### Choice of a crystal among crystals of space group Imm2 by band gap

The task is to find, among 10 crystals of space group Imm2, one with a band gap of 0.441 eV within 0.040 eV. Candidates are calculated one by one with PBE+D4 in CP2K 2026.2. From earlier calculations, the candidates have the following values of formation energy:

| candidate | formation energy (eV/atom) |
|---|---|
| Ga3AsN2 | -0.29 |
| GaIn4Sb5 | -0.06 |
| B4PN3 | -0.55 |
| HgO | -0.22 |
| Ga4PN3 | -0.13 |
| AlGa2SbAs2 | -0.23 |
| Al2GaAs3 | -0.39 |
| AlGa2As2P | -0.39 |
| In3AsP2 | -0.19 |
| Ga3SbPN | -0.08 |

Earlier results for crystals of space group Imm2 show that those with a higher formation energy mostly have a smaller band gap. This guides the choice among the candidates.

First comes AlGa2As2P. Its band gap is 1.111 eV.

To lower the result, a crystal with a higher formation energy is taken: In3AsP2 (-0.19 eV/atom). Its result is 0.181 eV.

The last two results, joined by a straight line, call for a formation energy near -0.25 eV/atom. Among those left, AlGa2SbAs2 (-0.23 eV/atom) is closest. It gives 0.440 eV.

This crystal meets the target of 0.441 eV within the tolerance and is the one that was looked for.